# Finding the pressure that gives HgPbS2 (R3m) a chosen lattice parameter a

At which pressure does the lattice parameter a of HgPbS2 (R3m) come to 3.838 Å, within 0.006 Å? I used PBE+D3(BJ) calculations in ABINIT to find out. Calculations are possible at 0, 1.5, 3, 4.5 and 6 GPa only, and at no other setting.

A first calculation at 0 GPa gives 3.963 Å. So far the value is too high. Since pressure usually shortens the lattice parameters, I moved to 3 GPa, which gives 3.897 Å. The linear estimate from the last two runs is about 5.7 GPa. I used 6 GPa, the nearest setting available, and it gives 3.841 Å. That result lies close enough to the target of 3.838 Å, and the search stops after three runs.